The task: find the biaxial strain in the (0001) plane at which GaIn3SbP3 (R3m) has a volume per atom of 25.02 Å³, give or take 0.03 Å³. Each trial is an LDA calculation run in the unnamed code. The available settings are limited to -1.5, -1, -0.5 and 0 %.

Our first try is at 0 %, and it comes out at 25.35 Å³.

So far the result is too high. Here it helps that stretching a crystal usually gives it more volume. Following that, we move to −1 %, which gives 25.01 Å³. This is within the tolerance, so the search ends here.